The task is to pick from 11 crystals that contain aluminium the one whose band gap is 3.9 eV, to within 0.2 eV. Each candidate in turn is calculated with MS2, using GPAW. The structures were relaxed beforehand with PBEsol. We already have the mean atomic mass for all candidates. The table lists it.

| candidate | structure | mean atomic mass (u) |
|---|---|---|
| Al2O3 | R-3c | 20.39 |
| LaAlO3 | P3m1 | 42.78 |
| AlB2BiO6 | C2 | 35.36 |
| GaAlN2 | P3m1 | 31.18 |
| Ta2AlC | R-3m | 100.22 |
| Al2CdTe2Se2 | P1 | 82.79 |
| AlSb | wurtzite | 74.37 |
| Li3AlGa2O6 | C2/m | 23.60 |
| Sc3Al | Cu3Au type | 40.46 |
| Al2PbO4 | Ama2 | 46.45 |
| Al8SbAs7 | Pmm2 | 53.88 |

Earlier results on crystals that contain aluminium show mean atomic mass and band gap moving in opposite directions in most cases. So a higher mean atomic mass points to a smaller band gap.

1. We start with Al2CdTe2Se2, which gives 0.8 eV.
2. That is too low. So we take a crystal with a lower mean atomic mass: Al2PbO4, at 46.45 u. It gives 4.0 eV.

This crystal fits. No further candidate is needed.